Biaxial strain in the (0001) plane as a control on the minimum direct gap of HfSnO4 (P-3m1)

The study seeks the biaxial strain in the (0001) plane at which HfSnO4 (P-3m1) has a minimum direct gap of 4.364 eV, within 0.050 eV. We run G0W0@PBE in VASP to find it. The crystal structures stem from an earlier PBE+D3(BJ) relaxation. Runs are available at -2, -1, 0, +1 and +2 % and at no other setting.

The first run, at +2 %, gives 3.375 eV.
The opening run at the edge of the range returns a value below the target. That leaves settings on one side only, and +1 % comes next, with a result of 3.623 eV.
The last two runs define a straight line that hits the target at about −2.0 %. We calculate at the nearest available setting, −2 %, which gives 4.347 eV.
That meets the target of 4.364 eV within the tolerance, and the search stops after three runs.

All runs described so far appear below, listed in the order of execution.

| strain (%) | minimum direct gap (eV) |
|---|---|
| 2 | 3.375 |
| 1 | 3.623 |
| −2 | 4.347 |